## Screening crystals of space group P4_2/mmc for a target mean nearest-neighbour distance

Calculations with r2SCAN in VASP are run on 12 crystals of space group P4_2/mmc in turn. The aim is a mean nearest-neighbour distance of 1.9898 Å. The tolerance is 0.0300 Å.

The mean atomic mass of every candidate is already known and is listed below.

```
candidate,mean atomic mass (u)
CuS,47.8
MgAuPd2,108.5
PdSe,92.7
TiH,24.4
PtTe,161.3
AlWMo2,100.7
LiAg2Sn,85.3
MnPtBi,153.0
CrO,34.0
BaNaZrBiO6,55.7
NiSe,68.8
AlCoGe,52.8
```

The choice of candidates is guided by earlier results for crystals of space group P4_2/mmc. In these, the mean nearest-neighbour distance is mostly larger when the mean atomic mass is higher. The search begins with AlCoGe, which gives a mean nearest-neighbour distance of 2.4122 Å. The value is too high. TiH is calculated next, because its mean atomic mass of 24.4 u is lower. The result is 1.8646 Å. From the two latest results, a linear estimate puts the target at a mean atomic mass of 30.9 u. The next candidate is CrO, whose mean atomic mass is 34.0 u. The calculation gives 1.9908 Å. The sought crystal has been found. No further candidates are checked.